Tuning the band gap of Si2Ge3Sn (Imm2) by strain along [001] under uniaxial stress

We searched for the strain along [001] under uniaxial stress that brings the band gap of Si2Ge3Sn (Imm2) to 0.434 eV within 0.005 eV, calculating each setting with r2SCAN+SOC in VASP. The crystal structures had been relaxed beforehand with r2SCAN. The available runs are restricted to -1, -0.5, 0, +0.5 and +1 %, and intermediate settings were not computed.

Starting at 0 %, we obtain 0.420 eV. Since the value is too low and one run cannot tell which way to go, we checked +1 % as well and found 0.452 eV. A straight line through the last two runs reaches the target at about +0.44 %. The nearest available setting is +0.5 %, which gives 0.443 eV. Between the neighbouring settings 0 % and +0.5 % the result crosses the target of 0.434 eV, but neither lies within the tolerance, so no available setting fits. Of the two, +0.5 % comes closest with 0.443 eV, and a linear estimate puts the target at about +0.30 %.